This search concerns ZrS2 (single layer): which strain along a shortest lattice vector under uniaxial stress gives a maximum zone-centre phonon frequency without LO shift of 338.1 cm⁻¹, within 0.5 cm⁻¹? Each run is a PBE calculation in VASP 6.6.1. We can only run the calculations at -1.5, -0.75, 0, +0.75 and +1.5 %.

The first run, at 0 %, gives 333.7 cm⁻¹. Since the value is too low and one run cannot tell the direction, we also run at -1.5 %. The result is 338.3 cm⁻¹. That is within the tolerance, and the search ends after two runs. The runs, interpolated, would give exactly 338.1 cm⁻¹ at about -1.435 %.